Finding the biaxial strain in the (110) plane that gives AlAs (zinc blende) a chosen band gap

The question is at which biaxial strain in the (110) plane the band gap of AlAs (zinc blende) reaches 0.95 eV, within 0.05 eV. Calculations with LDA in CP2K answer it. Only the settings -4.5, -3, -1.5 and 0 % are available for runs.

The first run, at 0 %, gives 1.52 eV. The first setting tried was the outermost one available. The value it produced was too high. Only one direction is left open. The next run uses -3 % and returns 0.97 eV. The result matches the target of 0.95 eV within the tolerance. The search stops after two runs.